**A crystal with a chosen formation energy among crystals that contain phosphorus**

The question is which of 11 crystals that contain phosphorus reaches a formation energy of -0.349 eV/atom, within 0.010 eV/atom. Each candidate is calculated in turn, with MACE-MPA-0+D3(BJ) in MACE 0.3.16. Known values of mean nearest-neighbour distance from earlier calculations are given in the table for each candidate.

| candidate | structure | mean nearest-neighbour distance (Å) |
|---|---|---|
| AlInP2 | R3m | 2.4070 |
| Al4SbAs2P | P3m1 | 2.4382 |
| GaIn5As3P3 | Pm | 2.5291 |
| Al5InP6 | Cm | 2.3704 |
| BaNaIn3P4 | P-43m | 2.6503 |
| Al6Sb4AsP | C222 | 2.5240 |
| MnZnPCl | R3m | 2.3635 |
| Ga6Sb3As2P | Cm | 2.4767 |
| Ga2PN | R3m | 2.0930 |
| NaPO3 | R-3c | 1.8334 |
| CuAsPCl | P3m1 | 2.4407 |

For crystals that contain phosphorus, earlier results link mean nearest-neighbour distance and formation energy. A larger mean nearest-neighbour distance mostly comes with a higher formation energy. The choice below follows this. Start with Al5InP6. The run gives -0.507 eV/atom. The result is too low. Next is a crystal with a larger mean nearest-neighbour distance: CuAsPCl, with 2.4407 Å. It gives -0.208 eV/atom. A linear estimate places the target near a mean nearest-neighbour distance of 2.4075 Å. The next candidate is AlInP2 (2.4070 Å), the closest of those remaining, with a result of -0.350 eV/atom. It matches -0.349 eV/atom within the tolerance. The search ends with this crystal.